For ZnInAsTe (R3m), the lattice parameter a should come to 7.3735 Å, within 0.0070 Å, and the task is to find the share of As replaced by P that does this. Calculations are made with MACE-MPA-0+D3(BJ) in MACE. The calculations can be set up at 0, 33.3, 66.7 and 100 %, and at no other settings.

Starting at 66.7 %, the calculation gives 7.4098 Å. That is too high. With one run it is not yet clear which way to go, so a second run is made at 33.3 %. It gives 7.4540 Å. Linearly, the last two runs point to about 94 %. The run at 100 %, as close as the settings allow, gives 7.3699 Å. With this result inside the tolerance, the search is complete after three runs.